Goal for SiGeSn2 (Pm): find the strain along [001] under uniaxial stress that gives a density of 5.024 g/cm³, to within 0.004 g/cm³. Runs are done in SIESTA at the PBEsol level. We can set up runs at -3, -2, -1 and 0 % and at no other setting.

Run 1, at 0 %, yields 4.996 g/cm³. Stretching a crystal usually lowers its density. With the value too low, that points to -2 % as the next setting. Result: 5.056 g/cm³. A straight line through the last two runs reaches the target at about -0.9 %. The nearest available setting is -1 %, which gives 5.026 g/cm³. That is within the tolerance of the target, so the search stops here.